Candidates come from a set of 9 crystals of space group P3m1, and r2SCAN calculations in the unnamed plane-wave code give the Fermi velocity of each in turn until one reaches 4.207 ×10⁵ m/s, within 0.100 ×10⁵ m/s. The mean atomic mass of each candidate is already known and appears in the table below.

```
candidate,mean atomic mass (u)
AlRu,64.0
HfNbSi,99.8
CuAuPd2,118.3
CuPd2Sb,99.5
TaWN,126.3
AlCuPt,95.2
NbVN2,43.0
TiAl2Rh,51.2
TiTaN,80.9
```

Earlier results for crystals of space group P3m1 show that those with a higher mean atomic mass mostly have a higher Fermi velocity. This guides the choice of the next candidate.

The search begins with CuPd2Sb. Its Fermi velocity comes out at 5.442 ×10⁵ m/s. This is too high, so the next candidate has a lower mean atomic mass: TiTaN, at 80.9 u. It gives 4.165 ×10⁵ m/s. This crystal is the one the search looks for, so the search ends here.